We searched for the strain along [010] under uniaxial stress that gave Mg3Zn2CdO6 (Cm) a mean nearest-neighbour distance of 1.9787 Å, within 0.0005 Å. The calculations used PBEsol in VASP. The available settings were -3, -1.5, 0, +1.5 and +3 %. No others could be used.

We started at -1.5 %. The result was 1.9815 Å. The current value was too high. The next step followed from the fact that stretching a crystal usually moves its atoms apart. We chose -3 %. It gave 1.9787 Å. This was within the tolerance. The search stopped.